Calculations with PBEsol in GPAW 26.7.0 are run on 10 crystals that contain chlorine, one after the other, until one has a formation energy of −1.973 eV/atom within 0.030 eV/atom. Earlier calculations provide the volume per atom for all candidates. They are listed here.

| candidate | structure | volume per atom (Å³) |
|---|---|---|
| K2Ca2BrCl5 | Cmmm | 30.9 |
| CsRbGa2BrCl5 | Imm2 | 28.1 |
| Cu2ICl | P3m1 | 22.7 |
| BaCSNCl | P2_1/m | 22.7 |
| CsRbSnI5Cl | Imm2 | 41.1 |
| CsBaI2Cl | Pmmm | 48.8 |
| K2InAgCl6 | Fm-3m | 27.0 |
| CsPbBrCl2 | P4/mmm | 37.1 |
| Cs2SnI5Cl | I4mm | 41.7 |
| CsTlGe2Cl6 | P4/mmm | 27.6 |

Earlier data on crystals that contain chlorine show a trend. A larger volume per atom mostly comes with a lower formation energy.

The search begins with K2InAgCl6. The calculated formation energy is −1.373 eV/atom.

To bring the value down, a crystal with a larger volume per atom is chosen. This is CsRbSnI5Cl (41.1 Å³), which gives −1.185 eV/atom.

Contrary to the rule of thumb, the result for CsRbSnI5Cl moved away from the target. The volume per atom is not the only factor here. We go on. To bring the value down, a crystal with a larger volume per atom is chosen. This is CsBaI2Cl (48.8 Å³), which gives −1.983 eV/atom.

This crystal matches the target. No further candidates are needed.